# The bulk modulus of crystals of space group P-3m1 that contain cobalt: locating a target value

This example searches among 9 crystals of space group P-3m1 that contain cobalt. The goal is a bulk modulus of 151.8 GPa, within 3.0 GPa. Each run calculates one candidate with PBEsol in the unnamed plane-wave code.

Earlier calculations give the volume per atom of each candidate. They are listed below.

\begin{tabular}{lr}
\hline
candidate & volume per atom (Å³) \\
\hline
CoAuSn2 & 19.0 \\
Sc3CoCu2 & 15.8 \\
AlGa2Co2 & 13.2 \\
CoCuSn2 & 17.3 \\
Fe2Co3Ge & 11.2 \\
Co2RuSi6 & 13.2 \\
Al3Co2 & 13.3 \\
CoCu2Au3Sn6 & 20.0 \\
AlCo2Ge2 & 13.2 \\
\hline
\end{tabular}

What do earlier results tell us? For crystals of space group P-3m1 that contain cobalt, the bulk modulus is mostly lower when the volume per atom is larger. We pick candidates with this in mind.

1. The search begins with CoAuSn2, which gives 120.1 GPa.
2. We are too low. A crystal with a smaller volume per atom should help. CoCuSn2 has 17.3 Å³ and gives 114.9 GPa.
3. The value for CoCuSn2 went away from the target. The volume per atom is clearly not the only factor. The search continues. We are too low. A crystal with a smaller volume per atom should help. AlGa2Co2 has 13.2 Å³ and gives 153.6 GPa.

This is the crystal sought. We found it after three runs.